Calculations with PBE, run in VASP 6.6.1, are used here to find the biaxial strain in the (001) plane that brings the volume per atom of NiPt3Si3Ge (Pm) to 15.3 Å³ within 0.1 Å³. The search is confined to -1.6, -0.8, 0, +0.8 and +1.6 %, as these are the only settings at which runs can be made.

The first run, at 0 %, gives 15.0 Å³. The result so far is too low, and physics points the way: stretching a crystal usually gives it more volume. Moving accordingly to +1.6 % gives 15.3 Å³. This lands close enough to the target of 15.3 Å³, and the search stops there.